Using SIESTA and PBE, a series of runs was performed on CuAgI2 (P3m1) to locate the thickness of a film with (11-20) faces at which its band gap equals 2.68 eV within 0.05 eV. All calculations start from structures relaxed with PBEsol. The setting may take the values 4.3, 6.5, 8.6 and 10.8 Å and no others.

The value obtained at 6.5 Å, the starting point, is 2.13 eV. The value is too low. To establish which way to move, a further run is made at 10.8 Å, with the result 1.78 eV. As the previous step moved away from the target, the search turns to 4.3 Å, on the opposite side. The result is 2.69 eV. This value meets the target within the tolerance, and the search is therefore complete.